The question is which strain along [100] under uniaxial stress brings the minimum direct gap of Ga4As3P (Amm2) to 1.09 eV, with a tolerance of 0.02 eV. It is answered with HSE06@PBE calculations in GPAW. Geometries come from a prior relaxation with PBE. Only the following settings can be computed: 0, +1.2, +2.4 and +3.6 %.

At 0 %, the first calculation gives 1.20 eV.

The first run used the setting at one end of the range. Its value was too high. Only settings on one side are left, so +2.4 % is next. It gives 0.98 eV.

The linear estimate from the last two runs is about +1.2 %. The closest setting that can be run is +1.2 %, and it gives 1.10 eV.

This run is within the tolerance. No further settings are tried.